The question addressed is at which biaxial strain in its plane the electron affinity of Pt4SnSe10 (single layer) reaches 4.413 eV, within 0.005 eV. This is answered by PBE calculations in CP2K. Runs are possible at 0, +1, +2 and +3 % and at no other settings.

A first run was made at 0 %, giving 4.341 eV. The first run used an extreme setting and gave too low a value. The search can therefore proceed in one direction only, and +1 % is selected next. The result is 4.373 eV. According to a straight line through the last two points, the target lies at about +2.2 %. A run at the nearest setting, +2 %, yielded 4.412 eV. This agrees with the target of 4.413 eV within the tolerance. The search is therefore completed, after three runs.